# Finding the biaxial strain in the (001) plane that gives BaCaCr2O6 (P4/mmm) the wanted density

This memo records a search for the biaxial strain in the (001) plane at which BaCaCr2O6 (P4/mmm) reaches a density of 5.706 g/cm³, give or take 0.007 g/cm³. All runs use PBEsol in VASP. Runs are available only at -3, -2, -1 and 0 %.

Starting point: 0 %, with a result of 5.669 g/cm³.

The value so far is too low. Since stretching a crystal usually lowers its density, I moved to -1 %, which gave 5.705 g/cm³.

This value is acceptable, and I stopped the search.